## Electron affinity of HfO2 (rutile) as a function of thickness of a film with (001) faces

The task is to find the thickness of a film with (001) faces at which the electron affinity of HfO2 (rutile) reaches 1.990 eV, within 0.002 eV. PBE calculations in GPAW 26.7.0 provide the answer. We can run calculations only at 4.9, 8.1, 11.3 and 14.6 Å.

The search begins at 4.9 Å, which gives 2.210 eV.
The search opens at the extreme end of the range, and the result there is too high. That leaves settings on one side only. We run 11.3 Å next and obtain 1.994 eV.
The last step goes the right way but not far enough, so the next run moves on to 14.6 Å. It gives 1.990 eV.
The result lies within the tolerance, which ends the search after three runs.